# Finding the pressure at which MgZrTiO5 (Cmc2_1) reaches a wanted mean nearest-neighbour distance

This search targets a mean nearest-neighbour distance of 1.9201 Å (within 0.0010 Å) for MgZrTiO5 (Cmc2_1), varying the pressure. All runs use PBEsol in the unnamed plane-wave code. Runs can be performed at 0, 2, 4 and 8 GPa, but not at any intermediate setting.

We start at 4 GPa, which gives 1.9318 Å. The result so far is too high. Since pressure usually brings the atoms closer together, we move to 8 GPa, which gives 1.9206 Å. The result falls within the tolerance, and no further runs are needed.